**Screening of films with (11-20) faces by electron affinity**

This section searches 9 films with (11-20) faces for an electron affinity of 3.82 eV, with a tolerance of 0.05 eV. Each candidate is calculated in turn with r2SCAN using GPAW 26.7.0. The table below lists the band gap of every candidate, taken from earlier calculations.

```json
[
  {"candidate": "AlIn2Sb3(11-20)", "crystal structure": "P3m1", "film": "9.1 Å", "band gap (eV)": 1.08},
  {"candidate": "CsGeCl3(11-20)", "crystal structure": "R3m", "film": "7.7 Å", "band gap (eV)": 3.56},
  {"candidate": "BaCd2P2(11-20)", "crystal structure": "P-3m1", "film": "8.9 Å", "band gap (eV)": 1.07},
  {"candidate": "TiSi3C4(11-20)", "crystal structure": "P3m1", "film": "7.8 Å", "band gap (eV)": 1.00},
  {"candidate": "InAs(11-20)", "crystal structure": "wurtzite", "film": "4.3 Å", "band gap (eV)": 2.07},
  {"candidate": "SiC(11-20)", "crystal structure": "wurtzite", "film": "7.7 Å, H-capped", "band gap (eV)": 3.48},
  {"candidate": "Al2SbAs(11-20)", "crystal structure": "R3m", "film": "8.4 Å", "band gap (eV)": 1.23},
  {"candidate": "SiGe3(11-20)", "crystal structure": "R3m", "film": "6.0 Å, H-capped", "band gap (eV)": 1.74},
  {"candidate": "LiBC(11-20)", "crystal structure": "P6_3/mmc", "film": "8.2 Å", "band gap (eV)": 1.44}
]
```

Among films with (11-20) faces, a larger band gap mostly goes with a smaller value of electron affinity, according to earlier results. The search makes use of this. The calculation for SiGe3(11-20), taken first, yields 3.04 eV. The result lies below the target. The search therefore moves to TiSi3C4(11-20), whose band gap is smaller at 1.00 eV, and obtains 3.78 eV. The crystal therefore meets the requirement, and no further candidate is examined.